**Which of the crystals of space group P3m1 had the wanted Debye temperature**

Which of 12 crystals of space group P3m1 had a Debye temperature of 155.74 K, within 20.00 K? The Debye temperature was calculated for one candidate at a time with r2SCAN in VASP. The table below shows the volume per atom for every candidate, taken from earlier calculations.

```
candidate  volume per atom (Å³)
Si5Pb                    22.873
CdHg2Te2S                32.207
GaIn2P3                  23.880
Al4Bi2SbP                28.462
MgZrN2                   12.693
MgSnPbTe3                31.279
AgGaS2                   18.845
GaBP2                    15.769
InBPN                    13.886
MgCdO2                   14.064
AlB2PN2                   9.561
GaInSb2                  32.061
```

Among crystals of space group P3m1, a larger volume per atom had mostly gone together with a lower Debye temperature in earlier results. The search made use of this.

The calculation for MgSnPbTe3, the first candidate, gave 203.23 K.

The value was too high, pointing to a larger volume per atom. The next candidate, CdHg2Te2S with 32.207 Å³, gave 146.13 K.

This crystal met the target, and the search ended there.